### Adjusting biaxial strain in the (001) plane to reach a set density for KI (CsCl type)

The biaxial strain in the (001) plane is sought at which KI (CsCl type) has a density of 3.405 g/cm³ (tolerance 0.009 g/cm³). Runs are done with LAK in VASP. Runs can only be made at the following settings: 0, +1, +2 and +3 %.

Run 1 at 0 %: 3.471 g/cm³. The result so far is too high, and stretching a crystal usually lowers its density. On that basis the search continues with +2 %, which returns 3.351 g/cm³. The last two runs, joined by a straight line, point to roughly +1.1 %. Run at +1 %: 3.411 g/cm³. The search ends at +1 %, where the value is 3.411 g/cm³. Three runs were needed.